8 crystals of three elements are candidates. Goal: minimum direct gap 4.8 eV within 0.2 eV. The minimum direct gap of each is computed in turn with RPBE+D3 in GPAW. Before these calculations, all structures had been relaxed with PBEsol. Known mean atomic mass for all candidates:

```
candidate  structure  mean atomic mass (u)
AlGa2P3        I-4m2                    43
InAlSb2         P3m1                    96
SiCO4           P2_1                    17
AlIn2N3         Imm2                    50
InAg7S4         C2/m                    83
SeICl            R-3                    80
GaAlN2            Cm                    31
MgZn5O6           R3                    37
```

Earlier results for crystals of three elements show that those with a higher mean atomic mass mostly have a smaller minimum direct gap. This guides the choice of candidates.

First candidate: MgZn5O6. Its minimum direct gap is 1.3 eV. The value is too low. SiCO4, with a lower mean atomic mass of 17 u, comes next and gives 6.5 eV. Linear estimate: target at mean atomic mass ≈ 24 u. The closest remaining candidate, GaAlN2 at 31 u, gives 3.1 eV. Outcome: no match. Expected mean atomic mass: 17 u to 31 u, based on results to date and the rule guiding the search. Untried candidates in this interval: none. Closest: GaAlN2, at 3.1 eV. Total: three runs.